The aim was to identify which of 14 point defects in crystals that contain tin had a maximum gap near the Fermi level of 0.42 eV within 0.05 eV. Candidates were calculated one after the other with PBEsol in GPAW. For each candidate, the distance to the site's neighbours had been obtained in earlier calculations. These values are shown below.

```
candidate,crystal structure,defect,mean distance to neighbours (Å)
SiGeSnN4,Cm,"In-doped, cell of 28 atoms",2.16
Zn2Sn3O8,P6_3mc,"F-doped, cell of 26 atoms",2.23
SnC3O8,C2,"Al-doped, cell of 24 atoms",1.82
Sn3Se2S4,–,"16.7% P, sheet",2.61
Si3Sn2C5,R3m,"Bi-doped, cell of 30 atoms",2.30
Cu2ZnSnS4,I-4,"Al-doped, cell of 32 atoms",2.28
Si4Ge5Sn,Cm,"Ga-doped, cell of 30 atoms",2.45
ZrSn2S6,–,"5.56% P, sheet",2.65
MgZnSnO4,Imma,"Ta-doped, cell of 28 atoms",1.87
SnSiO4,Cmmm,"25% F, +1% biaxial strain in the (001) plane",1.97
Si3Ge4Sn,P-43m,"Al-doped, cell of 32 atoms",2.44
SnS2,I4_1/amd,"Rh-doped, cell of 24 atoms",2.36
BaSnO3,I4/mcm,"Cl-doped, cell of 30 atoms",2.44
SnF2,P4_12_12,"In-doped, cell of 24 atoms",2.19
```

Earlier results for point defects in crystals that contain tin showed that those with a larger distance to the site's neighbours mostly had a smaller maximum gap near the Fermi level. This trend guided the choice of candidates. The first candidate was SnSiO4 with 25% F, with a calculated maximum gap near the Fermi level of 0.83 eV. This result was too high, so a crystal with a larger distance to the site's neighbours was taken next: In-doped SiGeSnN4, with 2.16 Å, gave 0.94 eV. Contrary to the guiding tendency, the result for In-doped SiGeSnN4 moved away from the target. Factors other than the distance to the site's neighbours evidently played a role, and the search continued. To lower the result, we selected Rh-doped SnS2, whose distance to the site's neighbours of 2.36 Å was larger, and obtained 1.02 eV. The calculation for Rh-doped SnS2 departed from the rule of thumb and moved the result away from the target, showing that more than the distance to the site's neighbours mattered. We continued the search. To lower the result, we selected Sn3Se2S4 with 16.7% P, whose distance to the site's neighbours of 2.61 Å was larger, and obtained 0.64 eV. To lower the result, we selected ZrSn2S6 with 5.56% P, whose distance to the site's neighbours of 2.65 Å was larger, and obtained 0.43 eV. This crystal was therefore identified as the one sought, and the search ended after five runs.